### Which strain along [110] under uniaxial stress gives MoSi2 (I4/mmm) the wanted volume per atom

The task for MoSi2 (I4/mmm) is to find the strain along [110] under uniaxial stress that brings its volume per atom to 13.77 Å³, within 0.01 Å³, using PBE calculations in GPAW. We can run at -0.8, 0, +0.8 and +1.6 %, with nothing in between.

A first run is made at 0 % and gives 13.61 Å³. With the value too low and the fact that stretching a crystal usually gives it more volume, +0.8 % is the next setting to run. It yields 13.69 Å³. From the last two runs, a linear estimate gives roughly +1.60 %. The closest setting that can be run is +1.6 %, and it yields 13.78 Å³. That is within tolerance, so the search stops here.

Every run mentioned above appears in the table below, in run order.

\begin{tabular}{lr}
\hline
strain (\%) & volume per atom (Å³) \\
\hline
0 & 13.61 \\
0.8 & 13.69 \\
1.6 & 13.78 \\
\hline
\end{tabular}